**A search among crystals of three elements for a given effective electron mass**

Which of 15 crystals of three elements has an effective electron mass of 0.22 mₑ, within 0.03 mₑ? The effective electron mass is calculated for one candidate at a time, with PBEsol in VASP.

For each candidate, earlier calculations provide the band gap. These values are given in the table.

| candidate | band gap (eV) |
|---|---|
| CdPbSe2 (Cm) | 0.44 |
| LaLuO3 (P-6m2) | 1.76 |
| NaBO2 (P2_1/c) | 4.25 |
| RbClO3 (R3m) | 5.13 |
| Si5SnC6 (C2) | 1.30 |
| YInN2 (Pm) | 0.98 |
| RbBaI3 (Pnma) | 3.55 |
| MgZn5S6 (R3) | 2.28 |
| Mg4AsCl5 (P-62m) | 2.47 |
| Al4SbAs3 (R3m) | 0.56 |
| HfSn2O6 (P-3m1) | 1.52 |
| LiHF2 (R-3m) | 8.12 |
| HfGe3O8 (C2/m) | 1.97 |
| ZrHfO4 (I4_1/a) | 4.23 |
| SrPbO2 (Pma2) | 1.14 |

Earlier results for crystals of three elements show a trend. Those with a larger band gap mostly have a larger effective electron mass. We use this to guide the choice.

The search begins with HfGe3O8. Its effective electron mass is 0.29 mₑ. The result is above the target. The next choice is HfSn2O6, with a smaller band gap of 1.52 eV. It gives 0.26 mₑ. Since the value is too high, we move to a smaller band gap. The candidate is Si5SnC6 (1.30 eV), which gives 0.29 mₑ. Against the rule of thumb, Si5SnC6 gives a value further from the target. The band gap does not tell the whole story. We continue. Since the value is too high, we move to a smaller band gap. The candidate is YInN2 (0.98 eV), which gives 0.15 mₑ. This is under the target. Next is SrPbO2, with a larger band gap of 1.14 eV. The result is 0.23 mₑ. This crystal meets the target. The search took five runs.